**Finding the strain along [001] under uniaxial stress that gives AlPtMo6 (Pm-3) a chosen density**

The question for AlPtMo6 (Pm-3) is at which strain along [001] under uniaxial stress its density reaches 11.037 g/cm³, within 0.010 g/cm³. We answer it with PBEsol calculations in VASP. We cannot choose the setting freely, because runs are possible only at -2, -1, 0, +1 and +2 %.

Our first run is at 0 %. It gives 10.969 g/cm³.

As stretching a crystal usually lowers its density, and the present value is too low, the search moves towards -2 %. With this setting we obtain 11.092 g/cm³.

A linear estimate based on the last two runs places the target at roughly -1.1 %. At -1 %, the closest setting we can use, the result is 11.031 g/cm³.

This result is close enough to the target of 11.037 g/cm³, and the search stops after three runs.